The density of Pt8Si5Ge3 (Pm) depends on the biaxial strain in the (001) plane. We seek the setting that gives 12.582 g/cm³, within 0.010 g/cm³, using calculations with PBE in Quantum ESPRESSO 7.5. The admissible settings for a run are -1, -0.5, 0, +0.5 and +1 %. No other values can be treated.

A first calculation at 0 % gives a value of 12.521 g/cm³. We know from physics that stretching a crystal usually lowers its density. With the present value too low, the appropriate next setting is −0.5 %, and the calculation there gives 12.580 g/cm³. This agrees with the target within the tolerance, and the search concludes.